At what pressure does the lattice parameter a of Na5LiS6 (Amm2) reach 5.301 Å, within 0.006 Å? We answer this with PBE calculations in the unnamed plane-wave code. Runs are limited to 0, 0.5, 1 and 2 GPa, and no intermediate settings are available.

The initial calculation at 0 GPa yields 5.359 Å. Physically, pressure usually shortens the lattice parameters. As the value so far is too high, the next run was made with 0.5 GPa, which yields 5.327 Å. A linear estimate from the last two results places the target near 0.91 GPa. We therefore run at 1 GPa, the closest available setting, and obtain 5.298 Å. This agrees with the target of 5.301 Å within the tolerance, and the search ends after three runs.